**Tuning the effective electron mass of AlB2N3 (P6_3/mmc) through the pressure**

For AlB2N3 (P6_3/mmc), I determine with PBE+D3(BJ) calculations in Quantum ESPRESSO the pressure at which the effective electron mass comes to 0.559 mₑ within 0.010 mₑ. For this question I was limited to 0, 1.5, 3 and 6 GPa.

My first run, at 0 GPa, gives 0.727 mₑ. My first result, obtained at one limit of the settings, exceeded the target. With only one direction left to explore, I ran 3 GPa next and obtained 0.552 mₑ.

This matches the target of 0.559 mₑ within the tolerance, so I stopped the search after two runs. An interpolation between the runs places exactly 0.559 mₑ near 2.88 GPa.